The task is to identify which of 8 crystals of the NiAs type that contain lead has a density of states near the Fermi level of 0.368 states/eV per atom within 0.007 states/eV per atom. Candidates are calculated one after another with r2SCAN, using the unnamed code.

The following table lists the mean nearest-neighbour distance of the candidates as determined in earlier calculations.

<table>
<tr><th>candidate</th><th>mean nearest-neighbour distance (Å)</th></tr>
<tr><td>GePb</td><td>3.00</td></tr>
<tr><td>PtPb</td><td>2.80</td></tr>
<tr><td>PdPb</td><td>2.81</td></tr>
<tr><td>RhPb</td><td>2.75</td></tr>
<tr><td>IrPb</td><td>2.78</td></tr>
<tr><td>AuPb</td><td>2.91</td></tr>
<tr><td>SnPb</td><td>3.17</td></tr>
<tr><td>SiPb</td><td>2.94</td></tr>
</table>

The choice of the next candidate was guided by earlier results for crystals of the NiAs type that contain lead, according to which the density of states near the Fermi level mostly rises with the mean nearest-neighbour distance.

Starting with IrPb, a value of 0.436 states/eV per atom is obtained. Since the value is too high, the search moves to a smaller mean nearest-neighbour distance. For RhPb, with 2.75 Å, 0.371 states/eV per atom is obtained. This crystal is thus the one sought, and no further candidates were calculated. In total, two runs were made.